### Selecting from crystals that contain zinc by target volume per atom

The aim is to find, among 13 crystals that contain zinc, one with a volume per atom of 22.61 Å³, to within 0.60 Å³. The volume per atom is calculated with PBEsol in SIESTA, one candidate at a time.

The table gives the known mean atomic mass for every candidate.

| candidate | structure | mean atomic mass (u) |
|---|---|---|
| Zn5FeTe6 | P3m1 | 95.70 |
| Zn2NiPd | Pmmm | 73.97 |
| Mg3ZnSe4 | C2/m | 56.77 |
| ZnCdGeO4 | Pmc2_1 | 44.92 |
| ZnTe | Cmcm | 96.49 |
| MgZn2O3 | Cm | 33.84 |
| Zn2TeSe | P-4m2 | 84.33 |
| TiZn2 | P6_3/mmc | 59.54 |
| ZnCuS2 | P3m1 | 48.26 |
| Zn4P2S | P4/mmm | 50.79 |
| Zn4TeSe3 | Cm | 78.25 |
| Zn3Te2Se | P3m1 | 88.39 |
| Zn2TeSe | Pmc2_1 | 84.33 |

The choice is guided by earlier results for crystals that contain zinc: where the mean atomic mass is higher, the volume per atom is mostly larger too.

The first candidate is Zn4P2S, with a volume per atom of 17.16 Å³. That is too low. The next candidate has a higher mean atomic mass: Zn2NiPd (73.97 u), which gives 12.56 Å³. Zn2NiPd runs against the expected trend and moves away from the target. Other factors besides the mean atomic mass play a part. The search continues. As the value is below the target, ZnTe is chosen next for its higher mean atomic mass of 96.49 u. It yields 22.58 Å³. This crystal is the one sought, and the search ends.